Target: a volume per atom of 12.0 Å³ ± 0.3 Å³ for WS2 (2H-MoS2 type). Setting varied: pressure. Method: PBEsol, run in the unnamed code. Only the settings -2, -1, 0, 0.3, 1.8, 4.2, 9, 10, 18, 22.5, 30, 45 and 60 GPa are available for runs.

At 0 GPa the first run gives 16.5 Å³. The result so far is too high. As pressure lowers the volume per atom, the search moves to 10 GPa, which yields 15.0 Å³. The last two runs give a linear estimate of about 30.00 GPa. At 30 GPa, the nearest available setting, the result is 13.4 Å³.

A straight line through the last two runs reaches the target at about 47.50 GPa. The nearest available setting is 45 GPa, which gives 12.7 Å³. A linear estimate from the last two runs gives about 60.00 GPa. The next run uses the nearest setting, 60 GPa, and gives 12.0 Å³. The result is close enough to 12.0 Å³, and the search is complete after five runs.